**Matching a set transverse speed of sound among crystals that contain lanthanum**

Goal: find which of 9 crystals that contain lanthanum has a transverse speed of sound of 3.1 km/s, within 0.1 km/s. The transverse speed of sound is calculated for one candidate at a time with LDA in Quantum ESPRESSO 7.5. From earlier calculations, mean nearest-neighbour distance for each candidate is as follows.

| candidate | mean nearest-neighbour distance (Å) |
|---|---|
| LaB6 (Pm-3m) | 1.8362 |
| La4AsP3 (Pm-3m) | 2.9859 |
| La4As3P (Pm-3m) | 3.0180 |
| SrLa3 (Cu3Au type) | 3.6829 |
| La4Sb3As (Pm-3m) | 3.1620 |
| LaZn (CsCl type) | 3.1527 |
| LaSc3As4 (Pm-3m) | 2.7892 |
| La4PTe3 (Pm-3m) | 3.1264 |
| LaSe (rock salt) | 2.9889 |

The choice follows earlier results for crystals that contain lanthanum: those with a larger mean nearest-neighbour distance mostly have a lower transverse speed of sound.

First candidate: LaSe, with a transverse speed of sound of 2.3 km/s. That is below the target, so the next candidate should have a smaller mean nearest-neighbour distance: LaSc3As4, whose mean nearest-neighbour distance is 2.7892 Å. It gives 3.1 km/s. This is the crystal sought, and the search ends.